### The longitudinal speed of sound of crystals of three elements and how to select by it

We want to find, among 12 crystals of three elements, a crystal with a longitudinal speed of sound of 7.317 km/s, allowing 0.200 km/s either way. The longitudinal speed of sound is calculated one candidate after another with BLYP in SIESTA 5.4.2. For each candidate we already know the mean atomic mass, as shown in the following table.

| candidate | structure | mean atomic mass (u) |
|---|---|---|
| TaAgO3 | cubic perovskite | 67.36 |
| B3PN2 | Imm2 | 15.24 |
| Zn2SO | P-4m2 | 44.70 |
| Sc2PI3 | P4/mmm | 83.60 |
| HfWO4 | P4/mmm | 71.05 |
| MgZrN2 | P3m1 | 35.89 |
| CaZrSb2 | R-3m | 93.71 |
| Al4AsP3 | R3m | 34.47 |
| Zn4SO3 | P-43m | 42.70 |
| Zn4S3O | P-43m | 46.71 |
| CaZrP2 | R-3m | 48.31 |
| TiSiO4 | F-43m | 23.32 |

For crystals of three elements, earlier results indicate that mean atomic mass and longitudinal speed of sound mostly run against each other. A higher mean atomic mass tends to mean a smaller value of longitudinal speed of sound, and we let this steer the search.

1. We start with B3PN2, for which the calculation gives 13.247 km/s.
2. The value lies above the target, so the next candidate should have a higher mean atomic mass. We take HfWO4, with 71.05 u, and obtain 6.020 km/s.
3. A linear estimate from the last two points places the target at a mean atomic mass of roughly 61.03 u. We therefore take TaAgO3 (67.36 u), the nearest of those left, and obtain 6.077 km/s.
4. That falls short, so we pick a candidate with a lower mean atomic mass, namely CaZrP2 (48.31 u), which yields 6.299 km/s.
5. We are below the target and therefore move to a lower mean atomic mass. For MgZrN2, at 35.89 u, we find 7.173 km/s.

We have therefore found the crystal we were looking for, after five runs in total.